Tuning of KScRu2O6 (P4/mmm) toward a target lattice parameter a by means of the pressure

Runs at different values of the pressure were performed with MACE-MPA-0 in MACE in order to bring the lattice parameter a of KScRu2O6 (P4/mmm) to 3.923 Å, within 0.005 Å. The settings accessible to the calculations are restricted to 0, 3, 6 and 12 GPa.

The search is started at 0 GPa, which yields 3.977 Å.

It is known that pressure usually shortens the lattice parameters. With the value so far too high, 6 GPa was therefore calculated next, giving 3.925 Å.

Since the deviation from 3.923 Å is within the tolerance, this setting was accepted and the search was terminated after two runs.